Question: which of 11 crystals that contain potassium has a minimum direct gap of 2.05 eV, within 0.20 eV? We calculate the minimum direct gap with rSCAN in VASP 6.6.1, one candidate at a time. The table lists the known mean atomic mass of each candidate.

| candidate | structure | mean atomic mass (u) |
|---|---|---|
| KLaTe2 | R-3m | 108.30 |
| K2PtCl6 | P4/mnc | 54.00 |
| KAlSiO4 | P31c | 22.59 |
| K2PtBr6 | P4/mnc | 83.63 |
| KClO3 | P2_1/m | 24.51 |
| KNbO3 | cubic perovskite | 36.00 |
| KTaO3 | cubic perovskite | 53.61 |
| KF | rock salt | 29.05 |
| K2MgC2O6 | R-3m | 20.23 |
| K2NbVO6 | Fm-3m | 31.80 |
| KSr2AsI2 | P-6m2 | 90.51 |

Earlier results for crystals that contain potassium show that those with a higher mean atomic mass mostly have a smaller minimum direct gap. That guides the choice here. KTaO3 first. Its minimum direct gap is 3.25 eV. Above target. Next is K2PtBr6, with a higher mean atomic mass of 83.63 u. Result: 1.58 eV. The value falls short. A lower mean atomic mass should help, so K2PtCl6, at 54.00 u. It gives 2.04 eV. That fits, so the search stops with this crystal after three runs.